Search for a target volume per atom among crystals of two elements

I was looking for one among 11 crystals of two elements with a volume per atom of 8.1 Å³, to within 0.7 Å³. Each candidate was calculated in turn in VASP 6.6.1 using PBEsol. The table below gives the known mean atomic mass of each candidate.

| candidate | structure | mean atomic mass (u) |
|---|---|---|
| LuY | WC type | 131.9 |
| MgW | Cmmm | 104.1 |
| CdAs2 | I4_122 | 87.4 |
| Fe3Sn | Fm-3m | 71.6 |
| Pt2Sb3 | P6_3/mmc | 151.1 |
| FePd | P-3m1 | 81.1 |
| Ca2Pb | antifluorite | 95.8 |
| Co2B | I4/mcm | 42.9 |
| Ti2W | I4/mmm | 93.2 |
| InSb | C2/m | 118.3 |
| Nb2C | Fd-3m | 65.9 |

I relied on a trend seen in earlier results for crystals of two elements: a higher mean atomic mass mostly came with a larger volume per atom.

First I calculated LuY. Its volume per atom was 29.5 Å³. Since the value was too high, I went for Co2B, with a lower mean atomic mass of 42.9 u. It came out at 8.4 Å³. Since that was close enough to 8.1 Å³, this crystal was the one sought.